## BaTiO3 (P4mm): biaxial strain in the (001) plane required for a given minimum direct gap

At which biaxial strain in the (001) plane does the minimum direct gap of BaTiO3 (P4mm) come to 4.101 eV, within 0.030 eV? This is determined by calculations with G0W0@PBE in ABINIT. The crystal structures were relaxed with PBE beforehand. The available settings are limited to -3.6, -2.4, -1.2 and 0 %, and no runs are possible in between.

At -3.6 %, the first calculation yields 4.443 eV. Setting -1.2 % was chosen next. The first run, at the end of the available range, had given a value above the target, which leaves only settings on one side. The run with -1.2 % gives 4.089 eV. This agrees with the target within tolerance, which ends the search. Interpolation gives approximately -1.28 % for an exact value of 4.101 eV.